Target: a volume per atom of 11.7 Å³, within 0.3 Å³. Candidates: 11 crystals that contain aluminium. Each is calculated in turn with r2SCAN, using the unnamed plane-wave code.

For all candidates, the mean atomic mass is already available:

```
candidate	structure	mean atomic mass (u)
AlFeO3	R32	26.16
AlWC2	P3m1	58.71
ZrAlWC	P-6m2	78.51
Al2In3SbN4	Cm	57.62
AlGaO3	R3c	28.94
NaMgAlO3	C2/c	20.38
YAl2N3	P2_1/m	30.82
Zr3HfAl2C2	P3m1	66.27
V2AlC	R3m	35.22
AlCu3	P-6m2	54.41
Al5Sb3P2	R3m	56.21
```

For crystals that contain aluminium, a higher mean atomic mass has mostly gone with a larger volume per atom in earlier results, and the choice follows this.

The search starts with ZrAlWC, which gives 15.0 Å³.

Since the value is too high, the next candidate has a lower mean atomic mass: Zr3HfAl2C2, with 66.27 u. Result: 17.2 Å³.

Zr3HfAl2C2 does not follow the guide, as its result moved away from the target. So more than mean atomic mass matters, and the search continues. To lower the result, the next crystal has a lower mean atomic mass: V2AlC, 35.22 u, giving 11.8 Å³.

After three runs, V2AlC meets the target with 11.8 Å³.